# Finding a target ionisation energy among films that contain sulfur

Using PBEsol in GPAW 26.7.0, we calculate the ionisation energy of candidates from a set of 14 films that contain sulfur, one at a time, until one lies within 0.1 eV of 4.8 eV.

Earlier calculations give the mean nearest-neighbour distance for each of the candidates, as listed below.

```
candidate	crystal structure	film	mean nearest-neighbour distance (Å)
Cd5SeS4(100)	Imm2	8.3 Å	2.4788
Sn2PbS3(11-20)	P-3m1	4.1 Å	2.6255
InCuTeS(11-20)	R3m	4.2 Å	2.3788
KBiS2(11-20)	R-3m	12.3 Å	2.7422
TiCu4S4(001)	I-42m	20.9 Å	2.2858
MgZnHgS3(11-20)	P3m1	6.0 Å	2.3541
LiNbS3(11-20)	R-3	9.2 Å	2.3403
ZnHgSeS(11-20)	P3m1	8.0 Å	2.3824
CdS(110)	zinc blende	6.2 Å	2.4663
Ge2TeS(010)	Cm	9.9 Å	2.5091
SiS2(110)	I-42d	7.6 Å	2.0738
LiNbS2(11-20)	P6_3/mmc	6.7 Å	2.4145
PbSnS2(110)	P4/mmm	11.8 Å	2.6283
Cd3SeS2(110)	Cmc2_1	18.8 Å	2.5155
```

We can use a trend from earlier results here. For films that contain sulfur, those with a larger mean nearest-neighbour distance mostly have a lower ionisation energy. We start with MgZnHgS3(11-20), which gives 5.9 eV. That is too high, so we move to a crystal with a larger mean nearest-neighbour distance: Sn2PbS3(11-20), at 2.6255 Å. It gives 4.8 eV. Sn2PbS3(11-20) meets the target with 4.8 eV, after two runs.